**Finding the share of K replaced by Rb at which KF (rock salt) reaches a target band gap**

The aim is to find the share of K replaced by Rb at which KF (rock salt) has a band gap of 6.0 eV, within 0.1 eV. Each run is a PBEsol calculation in GPAW. No settings other than 0, 16.7, 66.7, 83.3 and 100 % can be run.

Run 1, at 66.7 %: 5.8 eV.

This is under the target. A second point is needed to see which way to move, so the next run is at 83.3 %: 5.7 eV.

A straight line through the last two runs reaches the target at about 33 %. The nearest available setting is 16.7 %, which gives 6.0 eV.

This matches the target within tolerance. Three runs in total.

All runs described above are listed below in the order in which they were made.

```
share replaced (%)  band gap (eV)
66.7                          5.8
83.3                          5.7
16.7                          6.0
```